The task was to find which of 11 crystals of the WC type has a Young's modulus of 180 GPa, within 20 GPa. The Young's modulus was calculated for one candidate at a time with PBEsol in the unnamed code. Values of formation energy for all candidates, taken from previous calculations, were as follows.

| candidate | formation energy (eV/atom) |
|---|---|
| TaN | −1.333 |
| HfN | −1.480 |
| LaLu | 0.085 |
| CoRh | 0.068 |
| CoCu | 0.156 |
| GaP | 0.068 |
| MoC | −0.227 |
| AuRu | 0.515 |
| WC | −0.249 |
| RuW | 0.091 |
| CuRh | 0.114 |

Among crystals of the WC type, earlier data showed formation energy and Young's modulus mostly moving in opposite directions: a higher formation energy usually meant a lower Young's modulus. Candidates were picked accordingly.

The search started with TaN, which gave 625 GPa.

The value was above the target. MoC followed, with a higher formation energy of −0.227 eV/atom, and yielded 633 GPa.

Against expectation from the formation energy, the result for MoC moved away from the target. The search was continued. Since the value exceeded the target, AuRu was chosen for its higher formation energy of 0.515 eV/atom. The result was 176 GPa.

This crystal fulfilled the target, 180 GPa, and the search ended after three runs.